## Share of Al replaced by B as a handle on the entropy at 298 K of AlN (wurtzite)

Here's the question: at which share of Al replaced by B does the entropy at 298 K of AlN (wurtzite) reach 6.41 J/(K·mol of atoms), to within 0.30 J/(K·mol of atoms)? We answer it with PET-OMAD-S calculations in UPET 0.3.1. Here the choice is fixed in advance: a run is possible at 0, 16.7, 66.7, 83.3 and 100 % and at no other setting.

We start at 0 % and get 10.56 J/(K·mol of atoms). Look at where we started: an end of the range, and the value was already too high. Only one direction is left, so we go to 66.7 %, which gives 6.51 J/(K·mol of atoms). So we are within the tolerance of the target and can stop here.